This search looks for the biaxial strain in the (10-10) plane at which the density of TaNbCN (R3m) comes to 11.495 g/cm³, within 0.030 g/cm³. Each run uses PBE in CP2K 2026.2. Only the values -2, -1, 0, +1 and +2 % can be sampled in the calculations.

A first run at 0 % yields 11.198 g/cm³. The last value was too low. It is known that stretching a crystal usually lowers its density. This points to -1 % as the next setting. The run gave 11.350 g/cm³. The last two runs, joined by a straight line, point to about -2.0 %. At -2 %, the nearest available setting, the result is 11.498 g/cm³. This value is close enough to the target. The search is complete after three runs.